Goal: find the strain along [110] under uniaxial stress at which the Fermi velocity of GeSn (I-4m2) is 13.13 ×10⁵ m/s, give or take 0.01 ×10⁵ m/s. The calculations are done with r2SCAN in VASP. Runs can only be done at the following settings: -1, 0, +1 and +2 %.

The first run, at 0 %, gives 13.04 ×10⁵ m/s. That falls short of the target. To see which way to go we need a second run, at -1 %, and it gives 12.94 ×10⁵ m/s. A linear estimate from the last two runs gives about +0.9 %. The nearest setting we can use is +1 %, and it gives 13.13 ×10⁵ m/s. This is close enough to the target of 13.13 ×10⁵ m/s, which ends the search after three runs.